The strain normal to the plane of ZnS (P6_3mc) is to be brought to -2.272 %, with a tolerance of 0.200 %, by varying the biaxial strain in the (10-10) plane. All values are obtained from Stillinger-Weber calculations in LAMMPS 22 Jul 2025. Calculations can be carried out at the following settings only: -2, -1, +1 and +2 %.

A starting value of 1.236 % is obtained at -1 %. The next setting is fixed by the observation that a crystal that is stretched in a plane usually gets thinner across it. As the present value is too high, the run is made at +1 %. It gives -1.095 %. A straight-line estimate from the last two runs gives approximately +2.0 %. The nearest possible setting, +2 %, is taken, and a value of -2.138 % results. The required value, -2.272 %, is reproduced within the tolerance, and the search is concluded.